We search 16 crystals that contain zirconium for a mean nearest-neighbour distance of 2.645 Å within 0.030 Å. The mean nearest-neighbour distance of each candidate is calculated separately with PET-MAD-S 1.6 in UPET. The mean atomic mass is available for all candidates and appears in the following table.

| candidate | structure | mean atomic mass (u) |
|---|---|---|
| ZrHfTiRuN4 | Pm | 59 |
| Zr3NbN4 | Cmmm | 53 |
| ZrRuC | P-62m | 68 |
| ZrSi4GeN8 | R3m | 28 |
| ZrSiGe2O6 | Pmm2 | 36 |
| ZrHfN2 | P-6m2 | 74 |
| ZrCuN2 | P3m1 | 46 |
| ZrTa4C5 | C2/m | 88 |
| ZrHfTi6N8 | P2/m | 42 |
| Zr2TaNbN4 | Pmm2 | 64 |
| ZrTiSi2 | Cmmm | 49 |
| BaZrTe3 | P6_3/mmc | 122 |
| ZrHfSiGe | Pmn2_1 | 93 |
| ZrHfGe2O8 | P2 | 45 |
| Ba2ZrSi2O8 | P4bm | 42 |
| Zr2HfN3 | C2/m | 67 |

For crystals that contain zirconium, earlier results link the mean atomic mass to the mean nearest-neighbour distance. Those with a higher mean atomic mass mostly have a larger mean nearest-neighbour distance. The search makes use of this trend.

For Zr2TaNbN4, the first candidate, the mean nearest-neighbour distance is 2.228 Å. The result is below the target. A higher mean atomic mass is chosen next: ZrHfSiGe, with 93 u, which gives 2.620 Å. This value is within the tolerance. The search ends with this crystal, after two runs.